For Ti3Co3Si2Ge (P-6), I want the strain along [1-100] under uniaxial stress that puts the volume per atom at 13.154 Å³, within 0.009 Å³. The runs use PET-OMat-S in UPET. Only the settings -2.4, -1.2, 0 and +1.2 % can be calculated here.

Starting at 0 %, I get 13.216 Å³. Because stretching a crystal usually gives it more volume and the current value is too high, the next setting to try is -2.4 %. It gives 13.091 Å³. A linear estimate from the last two runs puts the target near -1.2 %, so I run at -1.2 %, the closest available setting. It gives 13.151 Å³. It meets the target of 13.154 Å³ within the tolerance, so I made no further runs.